Searching over biaxial strain in the (001) plane for a target minimum direct gap in SnPbO2 (P4mm)

The aim here is to find the biaxial strain in the (001) plane that gives SnPbO2 (P4mm) a minimum direct gap of 2.44 eV, within 0.01 eV. I ran the calculations with HSE06@PBE in GPAW. Before these calculations, the crystal structures were relaxed with rev-vdW-DF2. The settings are limited to 0, +1.2, +2.4 and +3.6 %, so any run has to use one of them.

At 0 %, the first run gave 2.50 eV. My first run used a setting at one end of the available range, and its value was already too high. That left only the settings on one side, so I ran +2.4 % next, which gave 2.44 eV. Since this lies within the tolerance, no further runs were needed. The search took two runs in total.